The search covers 14 point defects in crystals that contain nitrogen, with a target defect formation energy of 3.85 eV and a tolerance of 0.10 eV. The defect formation energy of one candidate at a time is calculated with PBE in VASP. The outward shift of the neighbours of each candidate is known from earlier calculations and is listed below.

```
candidate   crystal structure                                                               defect  mean outward shift of neighbours (Å)
TiN                    I4/mmm  Ti vacancy, +3% biaxial strain in the (001) plane, cell of 31 atoms                                 0.059
Al2Ga3InN6                 Cm                           Al vacancy (site 1 of 2), cell of 35 atoms                                 0.243
AlInSbN                   R3m                                          N vacancy, cell of 27 atoms                                -0.960
Sc2GaInN4                Cmmm            N vacancy (next to 1 Ga, 1 In and 4 Sc), cell of 31 atoms                                 0.058
GaB5PN5                  P3m1                            B vacancy (site 2 of 5), cell of 47 atoms                                 0.174
YScAlN3                  P3m1                                   Al-on-Y antisite, cell of 24 atoms                                -0.111
Ti5SiN8                   I-4                    Si-on-Ti antisite (site 1 of 2), cell of 28 atoms                                -0.149
Hf3TiN4                I4/mmm                                         Ti vacancy, cell of 31 atoms                                 0.091
AlWCN                    P3m1                                          N vacancy, cell of 35 atoms                                -0.121
Si3Ge3N8                 R-3m                  N vacancy (next to 3 Ge and 1 Si), cell of 27 atoms                                 0.004
GaAlN2                   P3m1                           N vacancy (next to 4 Ga), cell of 31 atoms                                -0.065
SrMg2N2                 P-3m1                                         Mg vacancy, cell of 29 atoms                                 0.215
GaIn3N4                  P3m1                            N vacancy (site 2 of 4), cell of 31 atoms                                -0.058
Zr2Hf2N3                  R3m                  N vacancy (next to 3 Hf and 3 Zr), cell of 27 atoms                                 0.030
```

Earlier results for point defects in crystals that contain nitrogen show that a larger outward shift of the neighbours mostly comes with a higher defect formation energy. This trend guides the choice of candidates.

The calculation for the Al vacancy in Al2Ga3InN6, chosen first, gives a defect formation energy of 8.97 eV. This is above the target, so the next candidate has a smaller outward shift of the neighbours: the Si-on-Ti antisite in Ti5SiN8, with an outward shift of the neighbours of -0.149 Å. It gives 0.74 eV. The linear estimate from the last two results is an outward shift of the neighbours of about -0.001 Å. The N vacancy in Si3Ge3N8, with 0.004 Å, is the nearest remaining candidate. Its result is 3.31 eV. From a straight line through the last two results, the target corresponds to an outward shift of the neighbours of about 0.036 Å. The nearest candidate left is the N vacancy in Zr2Hf2N3, with 0.030 Å. It gives 3.14 eV. The result for the N vacancy in Zr2Hf2N3 moved away from the target, contrary to the working rule, so the outward shift of the neighbours does not determine the outcome alone. The search continues. With the result too low, the search turns to a larger outward shift of the neighbours. The Ti vacancy in Hf3TiN4, with 0.091 Å, gives 1.64 eV. For the Ti vacancy in Hf3TiN4, the result departed from the target, in contrast to the expected trend. This shows that the outward shift of the neighbours alone does not decide the result. The search continues. With the result too low, the search turns to a larger outward shift of the neighbours. The Mg vacancy in SrMg2N2, with 0.215 Å, gives 3.80 eV. This matches the target within the tolerance, so this crystal is the one sought.